**Screening crystals that contain nitrogen by band gap**

We want a crystal among 12 crystals that contain nitrogen whose band gap is 0.44 eV to within 0.10 eV. Each candidate is calculated separately with r2SCAN+D3(BJ) in VASP 6.6.1. The crystal structures had been relaxed with PBEsol before these calculations. The candidates and their known mean atomic masses:

```
candidate          mean atomic mass (u)
CdGe2SnN4 (Cm)                       54
AlN (wurtzite)                       20
In3PN2 (P3m1)                        67
CaSnNCl (R3m)                        52
InN (rock salt)                      64
Ge2SiN4 (P2_1/m)                     33
LaAgNCl (R3m)                        74
Mg4SbNCl2 (I-4m2)                    38
GaAlN2 (Pmc2_1)                      31
InN (zinc blende)                    64
LaBN2 (P-1)                          44
GaInAsN (R3m)                        68
```

Earlier calculations on crystals that contain nitrogen show mean atomic masses and band gaps mostly moving in opposite directions: a higher mean atomic mass tends to come with a smaller band gap. The search relies on this.

The first candidate is CaSnNCl, with a band gap of 2.03 eV. This is too high, so the next candidate has a higher mean atomic mass: GaInAsN, at 68 u. It gives 0.00 eV. The value is too low. Moving to a lower mean atomic mass, we take InN (rock salt), whose mean atomic mass is 64 u, and obtain 0.48 eV. This crystal is the one that was looked for, so the search ends after three runs.